This search looks for the biaxial strain in the (001) plane that brings the band gap of TiO2 (I4_1/amd) to 4.17 eV within 0.02 eV, using VASP 6.6.1 with PBE0. Structure relaxation was done in an earlier step, using PBEsol. The set of settings that can be run is fixed to -1, 0, +1 and +2 %.

We start at 0 % and get 4.36 eV. We are above the target, but one run does not give us a slope. At +2 %, the next run gives 4.17 eV. This is within the tolerance of the target, so the search stops here.